For C11F7 (C2/m), which pressure brings the minimum direct gap to 3.709 eV, within 0.030 eV? We calculate it with DD-r2SCANH, using the unnamed plane-wave code. The crystal structures were relaxed beforehand with HSE06+D3, a different method from the one used here. The settings we can actually compute are 0, 2, 4 and 8 GPa, and no others.

The first calculation is at 0 GPa, and it gives 4.269 eV. The first run used an end of the available range and gave a value above the target. Only settings on one side remain, so 2 GPa is run next. It gives 4.024 eV. From the last two runs, a straight line gives about 4.6 GPa. Closest available is 4 GPa, which gives 3.900 eV. The linear estimate from the last two runs is about 7.1 GPa. The nearest setting we can use is 8 GPa: 3.715 eV. The result matches 3.709 eV within the tolerance, which ends the search after four runs.